## Search among films that contain niobium for a target density of states near the Fermi level

Among 8 films that contain niobium, one with a density of states near the Fermi level of 0.28 states/eV per atom is sought. The tolerance is 0.01 states/eV per atom. Candidates are calculated one after another with r2SCAN in VASP. The mean nearest-neighbour distance of each candidate is known from earlier calculations. The table lists these values.

| candidate | crystal structure | film | mean nearest-neighbour distance (Å) |
|---|---|---|---|
| NbSiC2(11-20) | R3m | 9.6 Å | 1.907 |
| Zr2NbCN2(010) | Imm2 | 4.5 Å | 2.178 |
| NbWMo(010) | Fmm2 | 11.3 Å | 2.721 |
| NbWSi4(100) | Cmmm | 9.1 Å | 2.577 |
| Nb2CN(100) | Imm2 | 8.9 Å | 2.144 |
| TaNbSe8(100) | P422 | 11.8 Å | 2.579 |
| NbN(11-20) | WC type | 10.3 Å | 2.166 |
| NbC(001) | rock salt | 8.9 Å | 2.139 |

Within films that contain niobium, the density of states near the Fermi level is mostly higher where the mean nearest-neighbour distance is larger. This rule from earlier results directs the search. The search starts with TaNbSe8(100). The result is 0.40 states/eV per atom. This result is too high. A crystal with a smaller mean nearest-neighbour distance is therefore next. This is Zr2NbCN2(010), with a mean nearest-neighbour distance of 2.178 Å. It gives 0.41 states/eV per atom. Zr2NbCN2(010) does not follow the rule of thumb. Its result lies further from the target. Clearly the mean nearest-neighbour distance is not the whole story, and the search continues. To lower the result, we chose NbC(001), whose mean nearest-neighbour distance is smaller (2.139 Å). This gives 0.36 states/eV per atom. Too high a value calls for a smaller mean nearest-neighbour distance. The next candidate is NbSiC2(11-20), at 1.907 Å. The result is 0.28 states/eV per atom. The tolerance is met. The search ends after four runs.